**Finding a crystal with a wanted formation energy among crystals that contain rhenium**

Here we look for a crystal with a formation energy of −0.0884 eV/atom, within 0.0200 eV/atom, among 9 crystals that contain rhenium. One candidate at a time is calculated with rev-vdW-DF2 using VASP. To guide the choice, the table below gives the known mean atomic mass for every candidate.

```
candidate     structure  mean atomic mass (u)
Re2TeSeS2          P3m1                   107
TaReTeS3           P3m1                    98
Re3WTe6Se2         P3m1                   139
ReMoSe3S           P3m1                    92
ReMo3TeSe2S5         Pm                    77
TaNb2ReS8          P2/m                    67
ReTeS            P6_3mc                   115
Re2TeS3          Pmn2_1                    99
TaReTe2S2          P3m1                   114
```

What do earlier results for crystals that contain rhenium tell us? Mostly, a higher mean atomic mass goes together with a higher formation energy, and we will let this guide the choice.

The first candidate is TaNb2ReS8, and its formation energy comes out as −0.9845 eV/atom. Because the result is too low, we choose ReTeS, whose mean atomic mass of 115 u is higher. Its result is −0.0797 eV/atom. Here we have found the crystal we wanted, after two runs.